# Selecting among crystals that contain fluorine by refractive index at 589 nm

This section records a search among 11 crystals that contain fluorine for one with a refractive index at 589 nm of 1.51, with a tolerance of 0.02. Candidates are calculated one after another with r2SCAN using VASP. For each candidate, the minimum direct gap is already known from previous calculations and is tabulated below.

\begin{tabular}{lr}
\hline
candidate & minimum direct gap (eV) \\
\hline
VTlF8 (Amm2) & 2.7 \\
RbCdF3 (cubic perovskite) & 5.5 \\
NaCdF3 (cubic perovskite) & 5.2 \\
TaTlF8 (Amm2) & 2.7 \\
KCdF3 (cubic perovskite) & 5.6 \\
TiSnF6 (Fm-3m) & 2.7 \\
CsCdF3 (cubic perovskite) & 5.3 \\
NbTlF8 (Amm2) & 2.9 \\
TlSbF8 (Amm2) & 2.2 \\
Sc2In2P3F3 (C2) & 0.9 \\
CaHF (P4/nmm) & 3.1 \\
\hline
\end{tabular}

In earlier results for crystals that contain fluorine, a lower refractive index at 589 nm was mostly found where the minimum direct gap was larger. This relation, limited to crystals that contain fluorine, is used to select candidates.

The first candidate is CsCdF3, with a refractive index at 589 nm of 1.59. This is too high, so the next candidate has a larger minimum direct gap: RbCdF3, with 5.5 eV. It gives 1.51. The search therefore ends here, after two runs, with this crystal as the answer.